**A target surface energy among films with (11-20) faces**

This search goes through 12 films with (11-20) faces one at a time, calculating the surface energy with PBEsol in VASP 6.6.1, until one reaches 1.063 J/m² within 0.100 J/m².

The mean nearest-neighbour distance of each candidate is already known from earlier calculations:

```
candidate	crystal structure	film	mean nearest-neighbour distance (Å)
HfTiC(11-20)	R3m	7.9 Å	2.0974
Pb5TeSe4(11-20)	R-3m	8.7 Å	2.8761
MgAl7(11-20)	R-3m	4.3 Å	2.8159
LaYS3(11-20)	P3m1	4.5 Å	2.6243
CuAuSn2(11-20)	P-3m1	8.5 Å	2.6523
AlIn2Sb2P(11-20)	P3m1	6.5 Å	2.6057
Zr2InC(11-20)	P6_3/mmc	8.3 Å	2.4069
Al3Ga2Sb4As(11-20)	R3m	8.6 Å	2.5893
IrRu(11-20)	R-3m	5.4 Å	2.5360
CoNiO2(11-20)	R-3m	7.0 Å	1.8013
LuCuS2(11-20)	P3m1	5.7 Å	2.3167
Al2AsP(11-20)	P3m1	3.9 Å	2.3299
```

The choice is guided by earlier results for films with (11-20) faces: in these, a larger mean nearest-neighbour distance usually comes with a lower surface energy. The search starts with IrRu(11-20), giving 3.374 J/m². The value is too high, so the next candidate, Pb5TeSe4(11-20), has a larger mean nearest-neighbour distance (2.8761 Å). It yields 0.354 J/m². The last two results, taken on a straight line, point to a mean nearest-neighbour distance near 2.7963 Å. Next is MgAl7(11-20), closest at 2.8159 Å. It gives 1.048 J/m². That identifies the crystal sought, and no further candidates are needed.